At which biaxial strain in the (110) plane does the volume per atom of BN (zinc blende) come to 6.08 Å³, within 0.02 Å³? This is determined with PBE+D3 in GPAW 26.7.0. Calculations are available for 0, +1, +2 and +3 % only.

A first run at +3 % gives 6.23 Å³. The result is too high, and stretching a crystal usually gives it more volume. The next setting is therefore +2 %, for which 6.12 Å³ is obtained. The setting is moved on in the same direction to 0 %, as the last step was too short. The result is 5.90 Å³. The target lies between the results at 0 % and +2 %, so +1 %, which lies between them, is tried next. It gives 6.01 Å³. The target of 6.08 Å³ falls between the results for +1 % and +2 %, which are adjacent settings, yet neither result is within the tolerance. +2 % comes closest, at 6.12 Å³. A straight line between the two results gives about +1.6 %.